This section describes a search for the share of Sb replaced by P that brings the maximum zone-centre vibration frequency of In4Sb3As (Amm2) to 320 cm⁻¹, with a tolerance of 6 cm⁻¹. All runs use PET-OMat-S+D3(BJ) in UPET. Runs are restricted to the settings 0, 33.3, 66.7 and 100 %.

Starting at 66.7 %, the first result is 294 cm⁻¹.

This value is below the target. Since the direction of the required change cannot be inferred from a single run, a second run is made at 100 %, which gives 317 cm⁻¹. The target is thereby met within the tolerance, so no further runs are made.